**Selection of a crystal with a prescribed volume per atom from crystals of space group R-3m that contain oxygen**

This entry documents a search among 9 crystals of space group R-3m that contain oxygen for a volume per atom of 12.7 Å³ (tolerance 0.2 Å³), evaluating candidates individually with MACE-MPA-0+D3(BJ) in MACE. Listed below is the mean atomic mass of each candidate, which is known beforehand.

| candidate | mean atomic mass (u) |
|---|---|
| NaCoO2 | 28.48 |
| LiGaO2 | 27.17 |
| AlGaAg2O4 | 47.06 |
| MgHgO2 | 64.22 |
| AlGaAu2O4 | 69.33 |
| Mg4Zn3O7 | 28.95 |
| LuAl2CNO | 45.16 |
| Ba2MgB2O6 | 37.87 |
| RbKSn2O3 | 58.57 |

The choice of candidate is guided by earlier results for crystals of space group R-3m that contain oxygen: where the mean atomic mass is higher, the volume per atom is mostly larger as well.

For MgHgO2, the first crystal calculated, the volume per atom is 13.5 Å³.

To bring the result down, a crystal with a lower mean atomic mass is chosen, namely RbKSn2O3 at 58.57 u, and it yields 23.1 Å³.

Contrary to the tendency assumed, RbKSn2O3 gives a result further from the target. Other factors besides the mean atomic mass evidently play a part. As the result exceeds the target, the next candidate should have a lower mean atomic mass. LiGaO2, with 27.17 u, yields 8.8 Å³.

The straight line through the two most recent results reaches the target at a mean atomic mass of about 35.73 u. Ba2MgB2O6, whose mean atomic mass of 37.87 u is nearest, yields 12.7 Å³.

This value lies within the tolerance, which identifies the crystal sought. The search stops after four runs.